**Pressure required for a given lattice parameter a of Sn2TeS3 (C2)**

At which pressure does the lattice parameter a of Sn2TeS3 (C2) equal 11.7927 Å, within 0.0100 Å? r2SCAN calculations in VASP 6.6.1 are used to answer this. Runs are available at 0, 0.5, 1 and 1.5 GPa and at no intermediate or further settings.

The first calculation is done at 0 GPa and gives 11.5980 Å. The first run used a setting at one end of the available range, and the result was too low. Only settings on one side are therefore left, and 0.5 GPa was run next. It gave 11.6983 Å. Drawing a straight line through the last two points puts the target near 0.97 GPa. The run at 1 GPa, the nearest available setting, gives 11.7920 Å. This meets the target within the tolerance. The search stops here, with three runs made in total.

For reference, the runs described above are collected in the table below in the order in which they were made.

```
pressure (GPa),a (Å)
0,11.5980
0.5,11.6983
1,11.7920
```